A density of 5.79 g/cm³, within 0.02 g/cm³, is targeted for WMoO6 (P4/mmm) by varying the pressure. All runs were made in VASP with AM05+U. It should be kept in mind that calculations are possible at 0, 4, 8 and 16 GPa and at no other settings.

At 0 GPa, a value of 5.70 g/cm³ is obtained.

The value so far is too low. Since pressure raises the density, the next run uses 4 GPa, which gives 5.79 g/cm³. This falls within the tolerance, so the search is complete after two runs.